The task is to find which of 10 crystals of space group R-3m that contain platinum has a Debye temperature of 247.23 K, within 4.00 K. The Debye temperature is calculated for one candidate at a time with EAM in LAMMPS. Values of volume per atom for each candidate, from earlier calculations, are listed below.

| candidate | volume per atom (Å³) |
|---|---|
| PdPt3 | 14.91 |
| Ag5Pt3 | 15.52 |
| Ni4Pt | 11.63 |
| Cu6Pt | 12.13 |
| FeCoPt2 | 12.78 |
| Fe6CoPt | 11.55 |
| Pt | 15.07 |
| FeNi2Pt | 11.95 |
| Cu4Pt | 12.25 |
| Fe2NiPt | 11.96 |

The selection uses a trend from earlier results for crystals of space group R-3m that contain platinum: where the volume per atom is larger, the Debye temperature is mostly lower. For Ni4Pt, the first candidate, the calculated Debye temperature is 345.02 K. Above target. Next is PdPt3, with a larger volume per atom (14.91 Å³). Result: 248.27 K. PdPt3 meets the target with 248.27 K, after two runs.